Here is a search problem. For GeBi2Te2S2 (Imm2), at which pressure does the lattice parameter a come to 5.6706 Å within 0.0070 Å? The runs use r2SCAN in VASP. The available settings are limited to 0, 2, 4 and 6 GPa.

The first run, at 0 GPa, gives 5.7285 Å.

With the result too high, we use a piece of physics: pressure usually shortens the lattice parameters. That puts the next setting at 2 GPa, and the calculation gives 5.6752 Å. We are within the tolerance now, and the search stops.